Which of the crystals of three elements has the wanted minimum direct gap?

This search covers 11 crystals of three elements. The target is a minimum direct gap of 2.26 eV, within 0.10 eV. We run r2SCAN in the unnamed code for one candidate at a time. For each candidate, the formation energy is known from earlier work. Here are the values.

| candidate | structure | formation energy (eV/atom) |
|---|---|---|
| Zn3CdSe4 | Cm | −0.81 |
| GaAlP2 | Pmn2_1 | −0.63 |
| CaLiF3 | cubic perovskite | −3.66 |
| WMoSe6 | P4/n | −0.21 |
| Zr2TiO6 | Immm | −3.44 |
| Ga3In2As5 | I-4m2 | −0.41 |
| WSnO5 | Amm2 | −1.94 |
| LiLaO2 | P6_3/mmc | −2.93 |
| Mg4TeSe3 | Pm-3m | −1.30 |
| MgZn2Te3 | P6_3mc | −0.71 |
| SrCeO3 | P3m1 | −3.36 |

Among crystals of three elements, the minimum direct gap is mostly smaller where the formation energy is higher. This is known from earlier results. We choose candidates with it in mind.

The search begins with Ga3In2As5, which gives 0.40 eV. The result is too low, so we go to a lower formation energy. The next candidate is WSnO5 (formation energy −1.94 eV/atom). We get 0.75 eV. Too low. We move to a lower formation energy and choose SrCeO3, whose formation energy is −3.36 eV/atom. The result is 2.28 eV. This is the crystal we were looking for.